Which pressure gives ScVSi2 (Pmma) a lattice parameter c of 4.15 Å, to a tolerance of 0.01 Å? Runs with PBE in VASP 6.6.1 settle the question. The available runs are limited to the settings 0, 2.5, 5 and 7.5 GPa.

The initial run is made at 5 GPa and gives 4.08 Å. It is known that pressure usually shortens the lattice parameters. With the current value too low, the appropriate next setting is therefore 0 GPa, giving 4.15 Å. That result lies within the tolerance, and the search is complete.